The share of Ni replaced by Zn at which MnNi6Pd (P4/mmm) attains a prescribed density of states near the Fermi level

We determine the share of Ni replaced by Zn for which the density of states near the Fermi level of MnNi6Pd (P4/mmm) comes to 1.47 states/eV per atom, within 0.01 states/eV per atom, by a sequence of calculations with PBEsol in VASP. At settings other than 0, 4.17, 8.33 and 16.67 %, no runs could be done.

The calculation at 16.67 % serves as a starting point and gives 1.28 states/eV per atom.

The value from the first run is too low, and that run used the extreme setting. Accordingly, the search continues on the one remaining side with 8.33 %, which gives 1.39 states/eV per atom.

A straight line through the last two runs reaches the target at about 2.3 %. The nearest available setting is 4.17 %, which gives 1.42 states/eV per atom.

The last step went in the right direction but not far enough. The next run is at 0 %, further along, and gives 1.47 states/eV per atom.

This lies within the tolerance, and the search ends after four runs.

For reference, the complete sequence of runs is given below.

```
share replaced (%)	DOS within 0.4 eV of the Fermi level (states/eV per atom)
16.67	1.28
8.33	1.39
4.17	1.42
0	1.47
```